Here the linear thermal expansion coefficient at 300 K of ZrRu (CsCl type) should come out at 7.63 ×10⁻⁶/K, within 0.10 ×10⁻⁶/K. The unknown is the share of Zr replaced by Sc. We search for it with PBEsol runs in Quantum ESPRESSO. Runs are only possible at 0, 25, 50, 75 and 100 %.

At 50 %, the starting point, the value is 7.37 ×10⁻⁶/K. The result lies below the target, and one run gives no direction. So we also run at 75 %, which gives 8.08 ×10⁻⁶/K. We stop here with no setting found. Between the neighbours 50 % and 75 %, the results straddle 7.63 ×10⁻⁶/K. Neither is within the tolerance. 50 % is nearest, giving 7.37 ×10⁻⁶/K. A straight line through both results hits the target at around 59 %.